I look for the strain along [0001] under uniaxial stress at which the mean nearest-neighbour distance of AlInSbAs (R3m) comes to 2.5510 Å, within 0.0006 Å, using PET-OMAD-S in UPET 0.3.1. Runs were possible only at -1.5, -1, -0.5 and 0 %, so the answer is limited to these settings.

At 0 %, the first result is 2.5555 Å. The last result was too high. Since stretching a crystal usually moves its atoms apart, the target lies toward -0.5 %, and that run gave 2.5522 Å.

I move further in the same direction to -1 %, since the last step was not enough. This gives 2.5492 Å. None of the available settings gives a result within the tolerance. The target of 2.5510 Å sits between the values for -1 % and -0.5 %, which are neighbours. Of the two, -0.5 % is closer, at 2.5522 Å. Drawing a straight line between them, I estimate the target at about -0.70 %.